Search of crystals of space group P4/mmm for a wanted Debye temperature

The question is which of 10 crystals of space group P4/mmm has a Debye temperature of 430.23 K, within 20.00 K. The Debye temperature is calculated with PBEsol in VASP, one candidate at a time.

From earlier calculations, the mean nearest-neighbour distance of each candidate is already known:

| candidate | mean nearest-neighbour distance (Å) |
|---|---|
| Al2NiPt | 2.53 |
| CaHf2PbO6 | 2.21 |
| Al2CuPt | 2.62 |
| CoPdSi4 | 2.34 |
| NaLiBr2 | 2.85 |
| AgInTe2 | 2.95 |
| LaPdPb2 | 3.27 |
| ZrMoCN | 2.21 |
| NbWSi4 | 2.63 |
| Cs2TaNbO6 | 2.22 |

The choice is guided by a trend seen in earlier results for crystals of space group P4/mmm: a larger mean nearest-neighbour distance mostly goes with a lower Debye temperature.

1. First up is LaPdPb2, which gives 177.56 K.
2. The value falls short, so the choice falls on NaLiBr2, which has a smaller mean nearest-neighbour distance of 2.85 Å. It gives 240.31 K.
3. That is too low, so a crystal with a smaller mean nearest-neighbour distance comes next: Al2NiPt, whose mean nearest-neighbour distance is 2.53 Å. It gives 342.47 K.
4. The last two results, joined by a straight line, reach the target at a mean nearest-neighbour distance of about 2.26 Å. So next is Cs2TaNbO6, with 2.22 Å, giving 552.14 K.
5. Drawing a straight line through the last two points, the target sits near a mean nearest-neighbour distance of 2.40 Å. The closest remaining candidate is CoPdSi4 at 2.34 Å, which gives 430.90 K.

Close enough: this is the crystal that was wanted.